The task is to find the biaxial strain in the (110) plane at which Nb2Ru9Mo (P4/mmm) has a density of 11.908 g/cm³, to within 0.030 g/cm³. The calculations use r2SCAN in VASP. Calculations are available only at the following settings: -4.5, -3, -1.5 and 0 %.

The search starts at 0 %, and the value there is 11.461 g/cm³. The value so far is too low. Since stretching a crystal usually lowers its density, the next setting to try is -3 %, which gives 11.906 g/cm³. This meets the target within the tolerance, and the search stops after two runs.